The formation energy across crystals that contain aluminium: a search for one value

Using PBE in CP2K, we calculate the formation energy of 10 crystals that contain aluminium one at a time until one reaches -0.60 eV/atom, within 0.04 eV/atom. The next table collects the mean nearest-neighbour distance for each candidate, as found in earlier calculations.

```
candidate    structure  mean nearest-neighbour distance (Å)
AlGa              R-3m                                2.855
Ti3TaAl6Ni2       P2/m                                2.583
Al3InN4          Pm-3m                                2.147
TiAlW            P-6m2                                2.643
Al2GaAsP2         P3m1                                2.403
AlPb2BiO6        Fm-3m                                2.142
Cs2AlAgI6       P4/mmm                                3.106
AlGaSbAs           R3m                                2.548
Al2Ru        CdI2 type                                2.563
AlGaInSb2As         Cm                                2.614
```

Earlier results on crystals that contain aluminium point to a trend: where the mean nearest-neighbour distance is larger, the formation energy is mostly higher. This trend guides the choice.

For TiAlW, our first candidate, the formation energy is -0.03 eV/atom. The value is too high. Next comes Al3InN4, whose mean nearest-neighbour distance of 2.147 Å is smaller, and it gives -0.60 eV/atom. That value matches the target, -0.60 eV/atom, and the search ends after two runs.